To find a crystal among 11 crystals that contain titanium with an electron–phonon coupling constant of 0.28 (within 0.01), I calculated candidates one at a time using PBEsol in the unnamed code.

Earlier calculations give the Drude plasma energy of every candidate, listed below.

<table>
<tr><th>candidate</th><th>Drude plasma energy (eV)</th></tr>
<tr><td>Ti2AsC (R-3m)</td><td>4.40</td></tr>
<tr><td>TiWGe2 (P4mm)</td><td>5.07</td></tr>
<tr><td>TiMo3 (P2/m)</td><td>6.60</td></tr>
<tr><td>Ti3CdC (Pm-3m)</td><td>3.25</td></tr>
<tr><td>TiMoSi4 (C2/m)</td><td>4.68</td></tr>
<tr><td>TiIr3 (Cu3Au type)</td><td>6.14</td></tr>
<tr><td>TiNi (Cmcm)</td><td>2.78</td></tr>
<tr><td>HfTi2C3 (I4/mmm)</td><td>2.86</td></tr>
<tr><td>Ti2AlC (R3m)</td><td>3.54</td></tr>
<tr><td>HfTi2N (Cmmm)</td><td>3.56</td></tr>
<tr><td>TiH2 (I4/mmm)</td><td>3.18</td></tr>
</table>

Among crystals that contain titanium, a higher Drude plasma energy mostly goes with a larger electron–phonon coupling constant, at least in earlier results. That is a useful guide here.

First up is HfTi2C3, which gives 0.20.

Since the result is below the target, I picked Ti3CdC, with a higher Drude plasma energy of 3.25 eV, and got 0.28.

Close enough: this is the crystal that was wanted.